This search looks for the biaxial strain in its plane at which LaNdBr4 (single layer) reaches a film height of 3.367 Å, within 0.005 Å. I ran the calculations with PBEsol in VASP. The available settings are limited to 0, +1.5, +3 and +6 %, and I have no runs at any other value.

Starting point: 0 %, result 3.425 Å. Because the first result was too high at the extreme setting, only one side of the range is left to search. I took +3 % next and obtained 3.365 Å. The result lies within the tolerance of the target, so no further runs are needed. I estimate by interpolation that exactly 3.367 Å is reached at about +2.90 %.